Finding the share of Al replaced by Ag that gives Al (fcc) a target transverse speed of sound

We search for the share of Al replaced by Ag at which the transverse speed of sound of Al (fcc) reaches 1.713 km/s within 0.070 km/s, computing each run with EAM in LAMMPS. The setup permits runs at 0, 25, 50, 75 and 100 %. No intermediate or further settings enter the calculation.

Starting at 0 %, we find 3.084 km/s. With the first setting at the edge of the range and its value too high, the search has only one direction to go. It proceeds to 50 %, which gives 2.118 km/s.

From a linear estimate through the last two points, the target lies at about 71 %. At the nearest setting, 75 %, we find 1.881 km/s. Drawing a straight line through the last two results, we expect the target at about 93 %. The run at 100 %, the nearest setting, yields 1.688 km/s. This lies within the tolerance, and the search ends after four runs.